Locating a prescribed longitudinal speed of sound within crystals of the CsCl type

Among 12 crystals of the CsCl type, the search looks for a longitudinal speed of sound of 6.7 km/s, allowing 0.2 km/s. Each candidate is calculated separately with r2SCAN in VASP.

Known values of the volume per atom, from previous calculations, for all candidates:

<table>
<tr><th>candidate</th><th>volume per atom (Å³)</th></tr>
<tr><td>LuRu</td><td>18.310</td></tr>
<tr><td>AlRh</td><td>13.232</td></tr>
<tr><td>PdSi</td><td>14.003</td></tr>
<tr><td>MnSi</td><td>10.587</td></tr>
<tr><td>TiRu</td><td>14.462</td></tr>
<tr><td>ZrRu</td><td>17.332</td></tr>
<tr><td>HfRu</td><td>16.791</td></tr>
<tr><td>CsCl</td><td>35.543</td></tr>
<tr><td>NbMo</td><td>16.852</td></tr>
<tr><td>RuGe</td><td>13.690</td></tr>
<tr><td>CoSn</td><td>15.424</td></tr>
<tr><td>BaHg</td><td>35.903</td></tr>
</table>

The choice of the next candidate follows a trend from earlier results for crystals of the CsCl type: where the volume per atom is larger, the longitudinal speed of sound is mostly lower.

For CsCl, the first candidate, the longitudinal speed of sound is 2.9 km/s.

This is too low, so the next candidate has a smaller volume per atom: HfRu, with 16.791 Å³. It gives 5.1 km/s.

The result falls short of the target. Next comes AlRh, whose volume per atom is smaller at 13.232 Å³. Result: 6.6 km/s.

This matches 6.7 km/s within the tolerance. The search ends here.